Finding the biaxial strain in the (0001) plane that gives Hf2TiC3 (P-3m1) a chosen strain normal to the plane

The strain normal to the plane of Hf2TiC3 (P-3m1) is to be brought to -0.48 %, within 0.09 %, by a suitable choice of biaxial strain in the (0001) plane. The calculations use PET-OMAD-S in UPET 0.3.1. Only the settings -1.5, -0.75, +0.75 and +1.5 % are available for runs.

The first run, at +1.5 %, gives -0.86 %. It is known that a crystal that is stretched in a plane usually gets thinner across it. As the value obtained so far is too low, the search moves to +0.75 %, and the result there is -0.43 %.

Since this falls within the tolerance, the search is complete after two runs. By interpolation between the runs, the setting for exactly -0.48 % is about +0.837 %.